Search over strain along [001] under uniaxial stress for a target Fermi velocity of Al2CuAg (Cm)

For Al2CuAg (Cm), I searched for the strain along [001] under uniaxial stress that brings the Fermi velocity to 10.220 ×10⁵ m/s ± 0.020 ×10⁵ m/s. All runs used vdW-DF in SIESTA. In this setup, runs are possible only at -0.8, 0, +0.8 and +1.6 %.

At 0 %, the first result was 10.260 ×10⁵ m/s. With the value too high and only one run done, I chose +0.8 % as a probe. It gave 10.252 ×10⁵ m/s. That moved toward the target but fell short. Going further, to +1.6 %, gave 10.165 ×10⁵ m/s. This search stops without a setting that meets the tolerance. The target of 10.220 ×10⁵ m/s falls between the results of the adjacent settings +0.8 % and +1.6 %, and neither is close enough. The best available is +0.8 %, which gave 10.252 ×10⁵ m/s. A linear estimate between them places the target at about +1.09 %.